Matching the transverse speed of sound to a target across crystals of three elements

Task: among 9 crystals of three elements, find one with a transverse speed of sound of 2.528 km/s ± 0.040 km/s. Each candidate is calculated separately with PET-OMat-S in UPET 0.3.1.

Table: volume per atom of each candidate, from earlier calculations.

| candidate | volume per atom (Å³) |
|---|---|
| B12AsP (R3m) | 9.037 |
| Pb4SeS3 (Pm-3m) | 27.870 |
| FeCoNi (Pmm2) | 11.064 |
| HfCo2Si (P4/mmm) | 12.938 |
| NiRu3Si8 (R-3m) | 14.790 |
| NaZnAs (P4/nmm) | 20.951 |
| AlCo2Cu (P4/mmm) | 11.438 |
| Fe3GeN (Cmcm) | 10.584 |
| Hf8AlGe3 (P422) | 19.617 |

Earlier results for crystals of three elements show that those with a larger volume per atom mostly have a lower transverse speed of sound. This guides the choice of candidates.

1. The first candidate is FeCoNi, with a transverse speed of sound of 2.751 km/s.
2. Too high, so next comes a crystal with a larger volume per atom: AlCo2Cu, at 11.438 Å³. It gives 3.115 km/s.
3. Against the rule of thumb, the value for AlCo2Cu is further from the target. The volume per atom is clearly not the whole story. Since that is too high, HfCo2Si, with a larger volume per atom of 12.938 Å³, is next. Result: 2.508 km/s.

That is the crystal sought. Search complete after three runs.